To find which of 15 crystals that contain tin reaches an effective electron mass of 0.331 mₑ, to within 0.020 mₑ, the candidates go through PBE calculations in GPAW 26.7.0 one at a time.

Earlier calculations give the minimum direct gap of each candidate, as listed below.

```
candidate           minimum direct gap (eV)
BaCaTiSnO6 (I-4)                        2.7
SnPbB2O6 (R-3)                          3.8
WSnO5 (Pmn2_1)                          1.3
Si2SnS6 (C2)                            1.6
GeSnSe4 (I-4)                           1.4
HfSi3GeSnN8 (Pm)                        2.0
Ba3Ti2SnO9 (Pmm2)                       2.5
BaCaSn2O6 (P4mm)                        1.0
SnSiO4 (I4_1md)                         2.2
HfAl2SnO6 (P4/mmm)                      2.2
Si3SnO8 (Cmmm)                          3.1
Rb4SnS4 (P-43m)                         1.9
Ge2SnN4 (Imma)                          0.5
Cs2SnI5Cl (I4mm)                        0.4
HfGeSn2O8 (Imm2)                        1.5
```

Among crystals that contain tin, a larger minimum direct gap has mostly gone with a larger effective electron mass in earlier results, and the search uses this to pick candidates.

Calculated first, SnPbB2O6 yields an effective electron mass of 0.507 mₑ. Since the result is too high, the search turns to Si3SnO8, whose minimum direct gap is smaller at 3.1 eV. Its result is 0.338 mₑ. This is the crystal the search was looking for, found after two runs.